Which biaxial strain in the (001) plane gives Cu2HgSnSe4 (I-42m) the reflectance at 589 nm we want

Here's the question. At what biaxial strain in the (001) plane does the reflectance at 589 nm of Cu2HgSnSe4 (I-42m) reach 29.60 %, within 0.20 %? We answer it with vdW-DF2 calculations in VASP 6.6.1. One thing to know: the crystal structures came from an earlier relaxation with r2SCAN. The choices are -1.2, 0, +1.2 and +2.4 %. Those are the only settings we can run.

First run: +1.2 %. Result: 29.14 %. The value is too low. To see which way it moves, we need a second run. At -1.2 % it's 31.33 %. Between -1.2 % and +1.2 % the value crosses the target. So 0 % is next. It comes out at 30.10 %. No setting hits the target. 29.60 % falls between the results of 0 % and +1.2 %, which are neighbours. Both miss the tolerance. +1.2 % comes closest, at 29.14 %. Drawing a line between them, we would hit the target near +0.6 %.

Here is the full list of runs, in the order they were done.

| strain (%) | reflectance at 589 nm (%) |
|---|---|
| 1.2 | 29.14 |
| -1.2 | 31.33 |
| 0 | 30.10 |